# The strain along [1-100] under uniaxial stress that gives HfS2 (CdI2 type) a chosen volume per atom

The task is to find a strain along [1-100] under uniaxial stress for HfS2 (CdI2 type). At that strain along [1-100] under uniaxial stress, the volume per atom should be 21.842 Å³, within 0.030 Å³. Calculations with MACE-MPA-0+D3(BJ) in MACE 0.3.16 answer this. The settings at which a calculation may be performed are restricted to -2, -1, 0, +1 and +2 %.

The search begins at −1 %. There the value is 21.459 Å³. So far the result was too low. It is known that stretching a crystal usually gives it more volume. That pointed to 0 % as the next setting. The run gave 21.589 Å³. The last two runs give a straight line. That line hits the target at roughly +1.9 %. So the next run is at +2 %. It yields 21.848 Å³. This is within the tolerance. The search ends here.

The table below lists every run. The runs appear in the order in which they were made.

```
strain (%)	volume per atom (Å³)
-1	21.459
0	21.589
2	21.848
```